# The biaxial strain in the (001) plane at which Al4GaAs2P3 (Imm2) reaches the wanted volume per atom

For Al4GaAs2P3 (Imm2), we want a volume per atom of 22.36 Å³ (within 0.03 Å³) and ask which biaxial strain in the (001) plane gives it. Calculations with PBE in VASP were used to find out. Only the settings 0, +1, +2 and +3 % were possible for the runs.

At +3 %, the result is 22.56 Å³. Since stretching a crystal usually gives it more volume and our value was too high, it made sense to try +1 % next. That run gave 22.13 Å³.

A straight line through the last two runs reaches the target at about +2.1 %. The nearest setting we can use is +2 %, and it gives 22.35 Å³. We stopped here, since this result is within the tolerance. In total the search took three runs.